We want to find the biaxial strain in its plane at which HfS2 (single layer) has a mean nearest-neighbour distance of 2.5682 Å, within 0.0010 Å. The runs are done with SevenNet-0, using SevenNet 0.13.0. The calculations are limited to a fixed set of settings, namely 0, +0.75, +1.5 and +2.25 %, and no values in between are available.

A first run at 0 % yields 2.5560 Å.

The value so far is too low. Since stretching a crystal usually moves its atoms apart, the next setting should lie on the side this indicates, and so we take +1.5 %, which gives 2.5685 Å.

That lies within the tolerance of the target, so the search ends here.